I wanted to find out which of 11 crystals of four elements had a Debye temperature of 315.63 K, within 10.00 K. The candidates were calculated one at a time with SevenNet-l3i5 in SevenNet 0.13.0. The following table gives the mean nearest-neighbour distance of the candidates, which had been calculated earlier.

```
candidate           mean nearest-neighbour distance (Å)
NaLiTa2O6 (R32)                                    2.04
Sr2AlBiO6 (P4/mmm)                                 2.12
Hf3Co3SiGe2 (P-6)                                  2.53
HgSiSnO (R3m)                                      2.26
Ti4TaAlGa4 (C2/m)                                  2.79
CoPdSO (R3m)                                       2.09
YNbGe2O8 (I-4)                                     1.86
NaYPb2O6 (P4/mmm)                                  2.28
Sr2TaRuO6 (C2/m)                                   2.12
Ba2ScZrO6 (Fm-3m)                                  2.29
La8SeS7O4 (Pm)                                     2.59
```

The choice was guided by earlier results for crystals of four elements, in which a larger mean nearest-neighbour distance was mostly found together with a lower Debye temperature.

The first calculation was for YNbGe2O8, and the result was 505.78 K.

The value was too high. The next candidate therefore had a larger mean nearest-neighbour distance: Ba2ScZrO6, with 2.29 Å, which gave 457.27 K.

To bring the value down, a candidate with a larger mean nearest-neighbour distance was needed. The choice was Hf3Co3SiGe2, at 2.53 Å, and its result was 311.21 K.

This identified the crystal that had been sought, so no more candidates were checked.